**Tuning the minimum direct gap of SiSnC2 (P3m1) by strain along [0001] under uniaxial stress**

Find the strain along [0001] under uniaxial stress at which SiSnC2 (P3m1) has a minimum direct gap of 2.21 eV, within 0.01 eV. The runs use PW91 in PySCF 2.15.1. The structures had been relaxed beforehand with a different method, PBEsol. The search is restricted to -3, -2, -1 and 0 %, since no other settings can be run.

The first run, at 0 %, gives 2.30 eV. Result of the first run: too high, at the end of the range. Hence the search continues on the one remaining side, with -1 %, which gives 2.27 eV.

By a straight line through the last two runs, the target lies at about -3.0 %. Running -3 %, the closest available, yields 2.21 eV. Close enough to 2.21 eV, within the tolerance. Done.